**The density of Pb3SeS2 (I4/mmm) as a function of biaxial strain in the (001) plane**

We ask at which biaxial strain in the (001) plane the density of Pb3SeS2 (I4/mmm) reaches 8.01 g/cm³, within 0.01 g/cm³, and answer with PBEsol calculations in VASP 6.6.1. Runs are available at -1, -0.5, 0, +0.5 and +1 % and at no other setting.

A first calculation at +0.5 % gives 7.87 g/cm³. It is known that stretching a crystal usually lowers its density. As the present result is too low, the search continues with 0 % and finds 7.95 g/cm³. The last two runs define a straight line that hits the target at about -0.37 %. We calculate at the nearest available setting, -0.5 %, which gives 8.02 g/cm³. This falls inside the tolerance, and no further run is needed.